The aim is a maximum zone-centre phonon frequency without LO shift of 741.8 cm⁻¹ for Zr2HfTiO8 (I-42m), within 2.0 cm⁻¹, and the biaxial strain in the (001) plane needed for it is determined by calculation (r2SCAN, the unnamed code). Calculations can be carried out only at the following settings: 0, +0.75, +1.5 and +2.25 %.

A first run was made at +2.25 %, giving 721.4 cm⁻¹. The first run was made at an end of the available range, and the value obtained was too low. Only settings on one side therefore remain, and +1.5 % is used next. A value of 731.1 cm⁻¹ is obtained. According to a straight line through the last two points, the target lies at about +0.67 %. A run at the nearest setting, +0.75 %, yielded 741.1 cm⁻¹. This agrees with the target of 741.8 cm⁻¹ within the tolerance. The search is therefore completed, after three runs.